Here is our question. Which of 12 crystals of space group R3m that contain nitrogen has a Young's modulus of 331.9 GPa, within 7.0 GPa? We calculate the Young's modulus for one candidate at a time, using PET-MAD-S 1.6 in UPET.

For each candidate, the formation energy has been calculated before. These values are collected below.

| candidate | formation energy (eV/atom) |
|---|---|
| Si4GePbN8 | -0.38 |
| TiAlN2 | -1.51 |
| ZnSiN2 | -0.69 |
| ZrHfGeN | -1.26 |
| TiMoCN | -0.89 |
| Al2PN | -0.81 |
| ZrTaNb2N4 | -1.32 |
| Y2Sc4InN7 | -1.80 |
| ZnGeN2 | -0.19 |
| ZnSnN2 | -0.02 |
| Al5P3N2 | -0.74 |
| InBSbN | 0.01 |

We can use earlier results for crystals of space group R3m that contain nitrogen. In these, a higher formation energy usually comes with a lower Young's modulus. So the formation energy helps us choose.

Let us begin with ZnGeN2. Its Young's modulus is 223.4 GPa. The result is below what we want. We turn to TiMoCN, which has a lower formation energy of -0.89 eV/atom. Its calculation gives 334.9 GPa. This is the crystal we were looking for. The search stops here.